The longitudinal speed of sound as a search criterion across crystals that contain barium

We look among 10 crystals that contain barium for one with a longitudinal speed of sound of 5.47 km/s, within 0.10 km/s. The longitudinal speed of sound is calculated for one candidate at a time, with PBE in VASP 6.6.1.

For each candidate, the volume per atom is known from earlier calculations. The values are as follows.

| candidate | structure | volume per atom (Å³) |
|---|---|---|
| BaCNClO | P2_1/m | 20.0 |
| Ba2TiO4 | I4/mmm | 15.8 |
| BaMg2As2 | P-3m1 | 27.5 |
| Ba2TaGaO6 | P4/mmm | 13.7 |
| BaMgS2 | R-3m | 25.0 |
| BaZn2TeC | P3m1 | 22.8 |
| BaNa2S2 | P-3m1 | 27.4 |
| Ba2ScTaO6 | P4/mmm | 14.4 |
| Ba2LaNbO6 | Fm-3m | 16.7 |
| Ba2TiSnO6 | P4/mmm | 13.8 |

The choice follows a trend from earlier results for crystals that contain barium: where the volume per atom is larger, the longitudinal speed of sound is mostly lower.

The first candidate is BaMgS2. Its longitudinal speed of sound comes out at 4.72 km/s.

Since this is too low, a crystal with a smaller volume per atom is taken next: BaCNClO, with a volume per atom of 20.0 Å³, which gives 3.71 km/s.

BaCNClO breaks the rule of thumb. Its result lies further from the target. Other factors besides volume per atom matter. The search continues. Since the value is too low, we try Ba2TaGaO6. Its volume per atom of 13.7 Å³ is smaller. The result is 5.95 km/s.

A linear estimate from the last two results points to a volume per atom near 15.1 Å³. The closest remaining candidate is Ba2ScTaO6 (14.4 Å³). Its result is 6.22 km/s.

Against expectation, Ba2ScTaO6 moved the result away from the target. Volume per atom is only part of the picture. The search continues. Since the value is too high, we try Ba2LaNbO6. Its volume per atom of 16.7 Å³ is larger. The result is 5.51 km/s.

The tolerance is met. The search is complete after five runs.